Among 8 crystals of space group P4/nmm that contain fluorine, one with a minimum direct gap of 2.92 eV, within 0.05 eV, is sought. The minimum direct gap is calculated for one candidate after another with rev-vdW-DF2 in Quantum ESPRESSO.

The mean nearest-neighbour distance of each candidate is known from earlier calculations and is listed below.

| candidate | mean nearest-neighbour distance (Å) |
|---|---|
| PbBrF | 2.773 |
| TlF | 2.470 |
| SnPbF4 | 2.304 |
| BaGeF4 | 2.248 |
| BaSnF4 | 2.342 |
| BaPbF4 | 2.397 |
| CaPbF4 | 2.286 |
| SrPbF4 | 2.340 |

The choice is guided by earlier results for crystals of space group P4/nmm that contain fluorine, in which those with a larger mean nearest-neighbour distance mostly have a smaller minimum direct gap. CaPbF4 is calculated first and yields 4.26 eV. Too high a value is obtained, so the search moves to a larger mean nearest-neighbour distance. For PbBrF, with 2.773 Å, the result is 2.52 eV. The result falls short of the target, and a candidate with a smaller mean nearest-neighbour distance is therefore chosen, namely TlF (2.470 Å). It yields 2.89 eV. With this result, the search is concluded. This crystal meets the target.